The question is which of 13 crystals that contain hafnium reaches a density of 12.3 g/cm³ to within 0.3 g/cm³. Candidates are calculated one after another with PBEsol in VASP. For each candidate the mean atomic mass is known in advance. The table gives these values.

| candidate | structure | mean atomic mass (u) |
|---|---|---|
| HfNbSi2 | R-3m | 81.89 |
| HfTi3N4 | R-3m | 47.26 |
| HfTa2W2MoC6 | Pm | 89.67 |
| ZrHfO4 | P-42_1m | 55.62 |
| HfSiSnO6 | P2 | 46.81 |
| Zr3Hf5C2N6 | Pm | 79.64 |
| ZrHfTaN3 | P3m1 | 82.11 |
| HfMo2N3 | P-6m2 | 68.74 |
| Sr2HfTiO6 | Pmm2 | 49.76 |
| Hf6CN3 | Pm | 112.50 |
| Hf4VN3 | P6_3/mmc | 100.87 |
| HfTa3C4 | Pm-3m | 96.17 |
| HfRu5N6 | P-6m2 | 63.99 |

Earlier results for crystals that contain hafnium show that those with a higher mean atomic mass mostly have a higher density. This guides the choice of candidates.

HfRu5N6 is calculated first, giving a density of 8.0 g/cm³.

This is too low, so a crystal with a higher mean atomic mass is taken next: HfTa2W2MoC6, with 89.67 u. It gives 13.8 g/cm³.

A straight line through the last two results puts the target at a mean atomic mass of about 83.03 u. Of the remaining candidates, ZrHfTaN3 (82.11 u) comes nearest, and it gives 12.2 g/cm³.

The result matches the target of 12.3 g/cm³, so this crystal is the one looked for, found after three runs.